Finding the pressure that gives Ge3C2 (Imm2) the wanted volume per atom

We want the pressure that brings the volume per atom of Ge3C2 (Imm2) to 12.341 Å³, allowing 0.070 Å³ either way. Calculations with LDA in SIESTA settle this. We can only run the calculation at 0, 4, 8 and 16 GPa.

The first run, at 0 GPa, gives 13.750 Å³.

So far the result is too high. We know that pressure lowers the volume per atom, and that points the search toward 4 GPa. The run with 4 GPa gave 13.313 Å³.

Following a straight line through the last two runs, the target falls at about 12.9 GPa. So the next run is at 16 GPa, the nearest available setting, giving 12.344 Å³.

This is close enough to the target of 12.341 Å³, and the search ends after three runs.